To find the strain along [110] under uniaxial stress for which the maximum zone-centre phonon frequency without LO shift of Ba2YTaO6 (Fm-3m) equals 785.46 cm⁻¹ within 1.00 cm⁻¹, we run a series of PBE calculations in VASP. Runs are only possible at the following settings: -2, -1, 0, +1 and +2 %.

Our first run is at +1 % and gives 789.81 cm⁻¹. Since the result is too high and the direction is not yet known, a second run at +2 % is needed. It yields 785.30 cm⁻¹. The result falls within the tolerance, which completes the search in two runs.